The aim is to find the biaxial strain in the (111) plane at which ZrN (rock salt) has a volume per atom of 11.90 Å³, within 0.02 Å³. Each run is an r2SCAN-L calculation in VASP 6.6.1. Only the settings -2.4, -1.6, -0.8 and 0 % are available for runs.

The search begins at 0 %, which gives 12.10 Å³. The search moves to -1.6 %, because the value is too high and stretching a crystal usually gives it more volume. At -1.6 % the result is 11.89 Å³. This matches the target within tolerance. Two runs in total. For exactly 11.90 Å³, interpolation between the runs gives about -1.524 %.